## Target effective electron mass across crystals of space group Fm-3m

Target: an effective electron mass of 1.4 mₑ, within 0.1 mₑ. Candidates: 8 crystals of space group Fm-3m. Method: PBEsol in GPAW, one candidate per run.

The band gap of every candidate is known from earlier calculations:

| candidate | band gap (eV) |
|---|---|
| K2AgSbBr6 | 0.582 |
| Rb2AgSbBr6 | 0.599 |
| K2ScCuI6 | 1.540 |
| Cs2CuBiCl6 | 0.843 |
| Ba2ZnWO6 | 2.934 |
| YScAl2O6 | 1.746 |
| Cs2CdPbI6 | 0.981 |
| Na2AgSbBr6 | 0.552 |

In earlier results for crystals of space group Fm-3m, those with a larger band gap mostly have a larger effective electron mass. The choice of candidate follows this trend.

Candidate one is K2AgSbBr6, at 0.3 mₑ.

Too low, so the search moves to a larger band gap and takes Ba2ZnWO6 (2.934 eV), which yields 1.4 mₑ.

Ba2ZnWO6 meets the target with 1.4 mₑ, after two runs.